Which of 12 crystals of four elements has a c-axis lattice thermal conductivity at 300 K of 76.50 W/(m K), within 3.00 W/(m K)? We calculate the c-axis lattice thermal conductivity at 300 K one candidate at a time with PET-MAD-S 1.6 in UPET 0.3.1. Earlier calculations already provide the transverse speed of sound for every candidate, listed here.

<table>
<tr><th>candidate</th><th>transverse speed of sound (km/s)</th></tr>
<tr><td>Al6SbAs3P2 (P3m1)</td><td>3.4</td></tr>
<tr><td>In5SbAsP3 (R3m)</td><td>2.3</td></tr>
<tr><td>Zn3CdTe2Se2 (P3m1)</td><td>2.0</td></tr>
<tr><td>Al2GaInSb4 (P3m1)</td><td>2.3</td></tr>
<tr><td>ScAl2InN4 (R-3m)</td><td>5.2</td></tr>
<tr><td>Mg3Zn3Se2S4 (P3m1)</td><td>2.6</td></tr>
<tr><td>GaInSbAs (P3m1)</td><td>2.3</td></tr>
<tr><td>Al2GaSbAs2 (P3m1)</td><td>2.8</td></tr>
<tr><td>B3SbAsP (P3m1)</td><td>4.7</td></tr>
<tr><td>Ga2InBi2As (I-4m2)</td><td>1.9</td></tr>
<tr><td>In6SbAs3P2 (P3m1)</td><td>2.2</td></tr>
<tr><td>Al3Ga2As3P2 (R3m)</td><td>3.3</td></tr>
</table>

Earlier results for crystals of four elements show that those with a higher transverse speed of sound mostly have a higher c-axis lattice thermal conductivity at 300 K. This guides the choice of candidates. Starting with Ga2InBi2As, we obtain 3.48 W/(m K). Since the value is below the target, we turn to B3SbAsP, with a higher transverse speed of sound of 4.7 km/s. It returns 87.26 W/(m K). To bring the value down, the next candidate has a lower transverse speed of sound. This is Al6SbAs3P2 at 3.4 km/s, giving 16.40 W/(m K). The search ends without a match. From the results so far and the rule that guided the search, the wanted crystal should have a transverse speed of sound between 3.4 km/s and 4.7 km/s, but none of the untried candidates lies in that range. The closest result was that of B3SbAsP, at 87.26 W/(m K).